Which of 11 crystals of space group Cm reaches an effective hole mass of 0.525 mₑ, within 0.070 mₑ? To answer this, the effective hole mass is computed with r2SCAN in VASP for one candidate at a time. As a starting point, the workflow draws on earlier calculations of the minimum direct gap, listed here for every candidate.

```
candidate      minimum direct gap (eV)
GaBiO3                            3.41
Ba4Y2ScAlSe10                     2.11
ZrHfTi2O8                         3.41
MgHg7O8                           0.46
ZnCdHgTe3                         0.68
Ge2TeS                            0.76
CaMg2CdS4                         3.11
AlGaIn2Sb4                        0.36
AlInAsP                           1.57
AlGaIn3As3P2                      0.89
Ba4Y2ScSbSe10                     1.49
```

Among crystals of space group Cm, earlier results show that those with a larger minimum direct gap mostly have a larger effective hole mass. This guides the choice of the next candidate.

The first candidate is ZrHfTi2O8, whose effective hole mass comes out as 1.808 mₑ.

With the last result too high, AlInAsP is chosen next for its smaller minimum direct gap of 1.57 eV. Its calculation gives 0.291 mₑ.

Following a straight line through the previous two results, the target should lie at a minimum direct gap near 1.85 eV. Of the crystals not yet calculated, Ba4Y2ScAlSe10 (2.11 eV) is closest, giving 0.514 mₑ.

With this value the crystal meets the requirement, and no further candidates need to be calculated.